Among 10 crystals that contain bismuth, we looked for a crystal with a bulk modulus of 44.2 GPa, within 4.0 GPa. Each candidate was calculated separately with MACE-MPA-0 in MACE 0.3.16.

The table below gives the formation energy for each candidate, taken from calculations made earlier.

| candidate | structure | formation energy (eV/atom) |
|---|---|---|
| Ga12BiSb4AsP6 | Cm | -0.22 |
| Ni4Bi3Sb | P-6m2 | -0.09 |
| Ni2SnBi | P-3m1 | -0.12 |
| Al8Bi3Sb3P2 | P3m1 | -0.11 |
| CuAuSn6Bi2 | C2 | 0.00 |
| Sc3BiO6 | R3 | -3.06 |
| RbLiBi2O6 | R3 | -1.21 |
| KZr2BiO6 | C2/m | -2.62 |
| K2NbBiO6 | R3 | -1.94 |
| KNb2BiO6 | Fm-3m | -2.20 |

We used a trend seen in earlier results for crystals that contain bismuth: a higher formation energy mostly went with a lower bulk modulus.

1. The search began with KNb2BiO6. Its bulk modulus was calculated as 156.6 GPa.
2. Since the value was too high, the next candidate had a higher formation energy. This was CuAuSn6Bi2, with a formation energy of 0.00 eV/atom, and it gave 46.4 GPa.

That result matched 44.2 GPa within the tolerance, so the search stopped after two runs.